### Setting the bulk modulus of Ir (fcc) through the choice of share of Ir replaced by Ru

Task: find the share of Ir replaced by Ru at which Ir (fcc) has a bulk modulus of 345.0 GPa ± 3.0 GPa, using PET-OMAD-S in UPET. Runs can be done only at 0, 25, 50, 75 and 100 %.

A first calculation at 100 % yields 326.9 GPa.

Since the first run, at an extreme setting, came out too low, the search can only move in one direction. 50 % is next and yields 344.9 GPa.

The result is close enough to 345.0 GPa, and the search ends here.